Effect of biaxial strain in the (001) plane on the volume per atom of GaB2PN2 (I-4m2)

The search determines the biaxial strain in the (001) plane at which the volume per atom of GaB2PN2 (I-4m2) reaches 9.670 Å³ to within 0.010 Å³, using MACE-MPA-0 calculations in MACE. The computed data cover only the settings 0, +1.2, +2.4 and +3.6 %.

The first run, at 0 %, gives 9.583 Å³. It is known that stretching a crystal usually gives it more volume. As the value obtained so far is too low, +2.4 % is chosen next and yields 9.761 Å³. A straight line through the last two runs reaches the target at about +1.2 %, and the nearest available setting, +1.2 %, gives 9.671 Å³. As this lies within the tolerance, no further runs are needed. The search took three runs.